The question here is at which strain along [100] under uniaxial stress the volume per atom of KAgTe (P4/nmm) reaches 29.49 Å³, within 0.01 Å³. We answer it with PBEsol calculations in the unnamed code. Calculations are possible at 0, +0.5, +1 and +1.5 %, and at no other settings.

The first run, at +0.5 %, gives 29.33 Å³. The result so far is too low. Since stretching a crystal usually gives it more volume, the next run moves to +1.5 %, which gives 29.49 Å³. This is within the tolerance of the target, so the search stops here.